We search 9 crystals of space group I-4m2 that contain phosphorus for one with a density of 4.71 g/cm³, within 0.05 g/cm³, and calculate each candidate in turn with PET-OMat-S in UPET 0.3.1.

Below, each candidate comes with its known mean atomic mass.

| candidate | mean atomic mass (u) |
|---|---|
| In2BAsP2 | 62.9 |
| In2BP3 | 55.6 |
| In3AsP2 | 80.2 |
| Al2InSbP2 | 58.7 |
| Ga2InSbP2 | 73.0 |
| Ga3Sb2P | 80.6 |
| In3Sb2P | 103.2 |
| AlB2AsP2 | 30.9 |
| Ga2SbP3 | 59.0 |

Earlier results for crystals of space group I-4m2 that contain phosphorus show that those with a higher mean atomic mass mostly have a higher density. We use this to guide the choice.

The first candidate is In3Sb2P, and its density comes out as 5.19 g/cm³.

We need a lower result, so we take Ga3Sb2P, with a lower mean atomic mass of 80.6 u. The calculation gives 5.00 g/cm³.

This is too high, so we move to a crystal with a lower mean atomic mass: Ga2InSbP2, with 73.0 u. It gives 4.72 g/cm³.

This crystal matches the target of 4.71 g/cm³, and the search ends.